The search covers 10 crystals of two elements and looks for a band gap of 0.77 eV ± 0.05 eV. Each candidate gets its own LDA calculation in CP2K 2026.2. Each candidate already has a calculated formation energy. The values are these:

```
candidate  structure  formation energy (eV/atom)
GePb           I-4m2                        0.26
Mg3N2           R-3c                       -0.85
MnAs       NiAs type                       -0.25
GaP         wurtzite                       -0.42
TiTe2      CdI2 type                       -0.76
GaN          WC type                        0.14
Si5Ge11           Pm                        0.02
TiO2            Pbca                       -3.40
Ge2C3            R3m                        0.81
MoSe2       P6_3/mmc                       -0.68
```

In crystals of two elements, a higher formation energy usually comes with a smaller band gap, according to earlier results. The search relies on this. For MnAs, the first candidate, the calculation gives 0.00 eV. Since the value is too low, we choose Mg3N2, whose formation energy is lower at -0.85 eV/atom. Its result is 1.30 eV. From a straight line through the last two points, the target falls at a formation energy of about -0.61 eV/atom. We take MoSe2 (-0.68 eV/atom), the nearest one left, and get 0.75 eV. This crystal is the one the search looks for, and the search ends after three runs.